### CoCuPt (P3m1): matching a target in-plane stress by adjusting the biaxial strain in the (0001) plane

Our aim is an in-plane stress of −2.9 GPa for CoCuPt (P3m1), within 0.6 GPa. The setting to vary is the biaxial strain in the (0001) plane, and each run is a MACE-MPA-0 calculation in MACE 0.3.16. Runs can be done at -1.6, -0.8, +0.8 and +1.6 %, but not at any setting in between or beyond.

The search begins at +1.6 %, with a result of 5.4 GPa.

The current result is too high. Given that more stretching needs more tensile stress, the setting +0.8 % is the sensible next step, and it yields 2.8 GPa.

A straight line through the last two runs reaches the target at about −0.95 %. The nearest available setting is −0.8 %, which gives −3.2 GPa.

That falls close enough to −2.9 GPa, and the search is done.